# Which of the crystals that contain zinc has the required maximum zone-centre phonon frequency without LO shift

The problem is to find which of 11 crystals that contain zinc has a maximum zone-centre phonon frequency without LO shift of 648 cm⁻¹, within 10 cm⁻¹. The maximum zone-centre phonon frequency without LO shift is calculated with PET-OMat-S in UPET 0.3.1, for one candidate at a time. We begin from the values of volume per atom found in earlier calculations, which are given for each candidate in the table.

```
candidate         volume per atom (Å³)
Zn3Ga2Ag3 (Pmm2)                 16.63
Zn2AuPdGe2 (R3m)                 18.70
Zn2CdHgTe4 (Cm)                  32.96
ZnCdSe2 (P6_3mc)                 26.71
MgZnCd2O4 (Amm2)                 14.51
Zn2GeSnAs4 (I-4)                 24.94
MnZnPI (P3m1)                    22.62
TiZnNi2 (Pmmm)                   12.81
Zn5HgS6 (Pm)                     21.21
ZnFeCo2 (P4/mmm)                 11.65
TaZnN2 (P-6m2)                   10.75
```

The choice is guided by a tendency seen in earlier results for crystals that contain zinc: a larger volume per atom mostly goes with a lower maximum zone-centre phonon frequency without LO shift. The first candidate is TiZnNi2. Its maximum zone-centre phonon frequency without LO shift comes out as 290 cm⁻¹. The value lies below the target, which points to a crystal with a smaller volume per atom. For TaZnN2, with 10.75 Å³, the result is 647 cm⁻¹. This crystal is therefore the one sought, and the search ends here.